### Selecting from crystals of space group P6_3/mmc by c-axis product of resistivity and mean free path

This entry identifies which of 10 crystals of space group P6_3/mmc has a c-axis product of resistivity and mean free path of 12.23 ×10⁻¹⁶ Ω m², within 0.20 ×10⁻¹⁶ Ω m². It calculates the c-axis product of resistivity and mean free path for one candidate at a time with PBEsol in VASP.

Earlier calculations give the volume per atom of each candidate, as the following table lists.

```
candidate  volume per atom (Å³)
Ti2Ga                    15.543
ReC2                      9.518
LiAuGe                   16.247
PtRu2                    13.931
Ti2In                    17.878
Mg2Sn                    22.417
SrRhAs                   22.571
CdCuSi                   16.492
Pd                       14.563
Ag                       16.660
```

Earlier results for crystals of space group P6_3/mmc show that those with a larger volume per atom mostly have a larger c-axis product of resistivity and mean free path. This guides the choice of candidates.

The first candidate is SrRhAs. Its c-axis product of resistivity and mean free path is 46.92 ×10⁻¹⁶ Ω m².

Too high. A candidate with a smaller volume per atom follows, namely PtRu2 at 13.931 Å³, and yields 5.42 ×10⁻¹⁶ Ω m².

By a linear estimate, the target corresponds to a volume per atom of about 15.349 Å³. Of the candidates left, Ti2Ga with 15.543 Å³ comes closest and returns 6.08 ×10⁻¹⁶ Ω m².

That is too low, so the next candidate has a larger volume per atom: Ti2In, with a volume per atom of 17.878 Å³. It gives 5.92 ×10⁻¹⁶ Ω m².

Ti2In moves the result away from the target, which shows that the volume per atom alone does not decide the outcome. Since the value lies below the target, the search picks Mg2Sn, whose volume per atom of 22.417 Å³ is larger. It gives 12.10 ×10⁻¹⁶ Ω m².

The search ends here, after five runs, with this crystal as the answer.